Our question is which of 13 crystals of space group P3m1 has a Fermi velocity of 1.48 ×10⁵ m/s, allowing a tolerance of 0.20 ×10⁵ m/s. We calculate the Fermi velocity with PBEsol in VASP, one candidate after another.

Before we start, it helps to look at what earlier calculations tell us. The following table gives the mean nearest-neighbour distance for each candidate.

| candidate | mean nearest-neighbour distance (Å) |
|---|---|
| MnMoH | 1.906 |
| InCuO2 | 2.060 |
| NbCrMo | 2.653 |
| InAuS2 | 2.455 |
| NbWCN | 2.186 |
| CoNiCu | 2.434 |
| ZnCrSe2 | 2.448 |
| CuPtIr | 2.614 |
| MnCrBiP | 2.457 |
| AlCuAg2 | 2.620 |
| CoCuSbAs | 2.440 |
| EuSiN2 | 1.877 |
| Co2NCl | 1.908 |

Earlier work on crystals of space group P3m1 shows a trend that helps here, since a larger mean nearest-neighbour distance tends to come with a higher Fermi velocity. Following this trend, we can pick the next candidate more sensibly.

We begin with MnCrBiP, whose Fermi velocity comes out as 2.79 ×10⁵ m/s. The result is too high. Following our rule, we turn to NbWCN, which has a smaller mean nearest-neighbour distance of 2.186 Å, and obtain 3.92 ×10⁵ m/s. With NbWCN, the value went the wrong way, so the mean nearest-neighbour distance cannot be the only thing that counts. The search goes on. To bring the value down toward the target, we pick a crystal with a smaller mean nearest-neighbour distance, namely EuSiN2 with 1.877 Å. It yields 1.40 ×10⁵ m/s. With this result we have found the crystal we were after, and no further calculations are needed. In total, the search for 1.48 ×10⁵ m/s took three runs.